To find the share of Se replaced by S that brings the band gap of CdSe (wurtzite) to 1.377 eV within 0.030 eV, a series of PBEsol+D3 calculations was run in SIESTA 5.4.2. Calculations are, however, available only at 0, 16.7, 50, 83.3 and 100 %, so the answer must be drawn from these settings alone.

A first calculation at 50 % produces 1.041 eV. To learn how the value responds, a second calculation is carried out at 83.3 %, the first having come out too low. It yields 1.238 eV.

The direction was correct and the distance insufficient. A run at 100 %, further along, gives 1.357 eV. This agrees with the target of 1.377 eV to within the tolerance, and the search ends after three runs.